### Selection of a crystal with a given Debye temperature from a set of crystals that contain bromine

Calculations with PBEsol in Quantum ESPRESSO 7.5 are used to find, among 9 crystals that contain bromine, a crystal whose Debye temperature equals 175 K to within 2 K. Only one candidate is calculated at a time. For all candidates, the mean atomic mass is available beforehand. The values are listed below.

| candidate | structure | mean atomic mass (u) |
|---|---|---|
| RbNa3Br4 | Pm-3m | 59.26 |
| Rb2IBr | P4/mmm | 94.44 |
| Zn3Br4F2 | I4/mmm | 61.53 |
| RbBrO3 | R3m | 42.67 |
| Na3LiBr4 | Pm-3m | 49.44 |
| Cu4Br3Cl | P-43m | 66.17 |
| KSr2AsBr2 | P-6m2 | 74.84 |
| NaBr | rock salt | 51.45 |
| CsBrO3 | R3m | 52.16 |

Among crystals that contain bromine, earlier results indicate that the Debye temperature is mostly lower where the mean atomic mass is higher. This trend was used in selecting candidates.

A first calculation is performed for Na3LiBr4 and yields a Debye temperature of 226 K. A crystal with a higher mean atomic mass is required because the result lies above the target. KSr2AsBr2, with a mean atomic mass of 74.84 u, is calculated next and gives 198 K. Since the value is too high, the search moves to a higher mean atomic mass. For Rb2IBr, with 94.44 u, 122 K is obtained. The search was concluded without a match. The mean atomic mass required to reach 175 K was estimated from the preceding results and the guiding rule to lie between 74.84 u and 94.44 u, but none of the untried candidates has a value in that range. The nearest value, 198 K, was found for KSr2AsBr2.